We want to know at which strain along [0001] under uniaxial stress the effective hole mass of GaS (R3m) comes to 0.416 mₑ, allowing a deviation of 0.006 mₑ. Calculations with PBE+D3(BJ) in VASP give the answer. The set of allowed settings is limited to 0, +1.2, +2.4 and +3.6 %.

The search begins with a run at 0 %, which gives 0.400 mₑ. The first run was made at an extreme setting, and the result was below the target. This leaves settings on one side only. We therefore try +2.4 % next and obtain 0.462 mₑ. The target is bracketed by the runs at 0 % and +2.4 %. A run at +1.2 %, in between, gives 0.428 mₑ. Here the search stops without success. The results for the neighbouring settings 0 % and +1.2 % fall on opposite sides of 0.416 mₑ, and both miss the tolerance. The closer one is +1.2 %, at 0.428 mₑ. A straight-line estimate between them gives about +0.7 %.